The strain along [100] under uniaxial stress that gives Hg6Si2O7 (C2/m) a chosen band gap

At what strain along [100] under uniaxial stress does the band gap of Hg6Si2O7 (C2/m) come to 1.95 eV, within a tolerance of 0.01 eV? Calculations with HSE06@PBE in GPAW are used to find out. The crystal structures used here had been relaxed beforehand with PBE+D3(BJ). For this question the available runs cover -1.6, -0.8, 0, +0.8 and +1.6 % only.

A first calculation at +0.8 % returns 2.01 eV.
Since the result is too high and one run cannot indicate the direction, 0 % is tried next, with the result 2.08 eV.
A linear estimate from the last two results puts the target near +1.49 %, so the next run is at +1.6 %, the closest setting available, and gives 1.94 eV.
The value is close enough to the target of 1.95 eV, which ends the search after three runs.